At what biaxial strain in the (0001) plane does W2TeSe3 (P3m1) reach a maximum zone-centre phonon frequency without LO shift of 277 cm⁻¹, to within 1 cm⁻¹? To find out, we run optB88-vdW calculations in CP2K at several settings. The set of settings that can be run is fixed to -3, -1.5, 0, +1.5 and +3 %.

We start at +1.5 % and get 282 cm⁻¹.

That is too high, and one run does not tell us which way to go, so we try -1.5 % next. It gives 293 cm⁻¹.

From the last two runs, a linear estimate lands at about +2.9 %. The closest setting we have is +3 %. There the value is 276 cm⁻¹.

That is close enough to 277 cm⁻¹, and the search ends after three runs.

The table below lists every run described above, in the order they were carried out.

```
strain (%)  max. phonon at Γ, no LO shift (cm⁻¹)
1.5                                          282
-1.5                                         293
3                                            276
```